We search 9 crystals of space group P-4m2 for a band gap of 0.808 eV, within 0.090 eV, calculating one candidate at a time with LDA in GPAW 26.7.0. The crystal structures had been relaxed beforehand with a different method, PBEsol. The table below gives the mean atomic mass of each candidate, which is already known.

| candidate | mean atomic mass (u) |
|---|---|
| ZrHf3S8 | 73.6 |
| CrCuTe2 | 92.7 |
| Zn4Se3S | 66.3 |
| ZnBeSe2 | 58.1 |
| Lu2FeRuSi2 | 93.8 |
| B2PN | 16.7 |
| Fe3Pd3Pt2 | 109.6 |
| In2AsN | 79.6 |
| ScTaO4 | 48.3 |

Among crystals of space group P-4m2, a higher mean atomic mass has mostly gone together with a smaller band gap in earlier results. This trend, which we apply only within crystals of space group P-4m2, guides our choice.

In2AsN is calculated first, and its band gap is 0.000 eV.

The value is too low. A lower mean atomic mass should help, so we take ZnBeSe2, whose mean atomic mass is 58.1 u, and obtain 2.273 eV.

Taking the last two results as points on a straight line places the target at a mean atomic mass near 72.0 u. With 73.6 u, ZrHf3S8 is the nearest remaining candidate. It gives 0.486 eV.

A straight line through the last two results puts the target at a mean atomic mass of about 70.8 u. Of the candidates left, Zn4Se3S comes nearest with 66.3 u, and it gives 1.306 eV.

After four runs, the search stops without finding the crystal it was meant to find. The rule behind the search and the values obtained so far place the wanted mean atomic mass between 66.3 u and 73.6 u, but no remaining candidate has a mean atomic mass in that range. Of the crystals computed, ZrHf3S8 came closest, with 0.486 eV.